Identifying a crystal with a prescribed elastic constant C12 among crystals that contain oxygen

We searched among 12 crystals that contain oxygen for one with an elastic constant C12 of 181.40 GPa, within 5.00 GPa, calculating the elastic constant C12 with PBEsol in VASP for one candidate at a time.

The following table gives, for each candidate, the volume per atom known from earlier calculations.

```
candidate                  volume per atom (Å³)
Ba4Sb2O (I4/mmm)                         35.655
SrO (NiAs type)                          16.649
LuYO3 (P-3m1)                            12.701
KNbO3 (R3m)                              12.832
SnSiO4 (I4_1/a)                           9.778
KScO2 (R-3m)                             13.502
SrMnO3 (cubic perovskite)                10.886
CaHgO2 (R-3m)                            17.155
MgZnO2 (R3m)                             11.858
AlGaAu2O4 (R-3m)                         11.520
CaBiAsO6 (P312)                          13.168
LuBrO (P4/nmm)                           19.443
```

Earlier results for crystals that contain oxygen show that those with a larger volume per atom mostly have a lower elastic constant C12, and this trend guided the choice among the candidates.

The first candidate, CaBiAsO6, gives an elastic constant C12 of 115.03 GPa. This is below the target, so we turned to a crystal with a smaller volume per atom, namely SnSiO4 (9.778 Å³), which gives 184.01 GPa. This result, 184.01 GPa for SnSiO4, meets the target of 181.40 GPa after two runs.